The question is at which pressure the mean nearest-neighbour distance of Sn2Bi2O7 (Fd-3m) reaches 2.129 Å, within 0.001 Å. I answered it with calculations using PBEsol in VASP. Runs were only possible at 0, 1.5, 3 and 4.5 GPa, so the answer is limited to those points.

I began at 0 GPa and got 2.135 Å.

So far the result is too high, and pressure usually brings the atoms closer together. That points to 1.5 GPa, and running it gave 2.130 Å. Close enough: the result is within tolerance, and two runs were needed in total.